The aim is to find the shear strain between [1-100] and [0001] at which the mean nearest-neighbour distance of ScAlInN3 (P3m1) reaches 2.157 Å, within 0.002 Å. This is determined by calculations with PBE in VASP 6.6.1. Runs can be carried out at 0, +1.8, +3.6 and +5.4 % only.

The search begins at +5.4 %, where the result is 2.141 Å. At the extreme setting used first, the computed value is too low. The remaining settings lie on a single side, and +1.8 % is taken next. It gives 2.175 Å. Fitting a straight line to the two most recent runs gives an estimate of about +3.7 %. The nearest setting that can be used is +3.6 %, where the result is 2.158 Å. This is sufficiently close to 2.157 Å, and the search concludes at this point.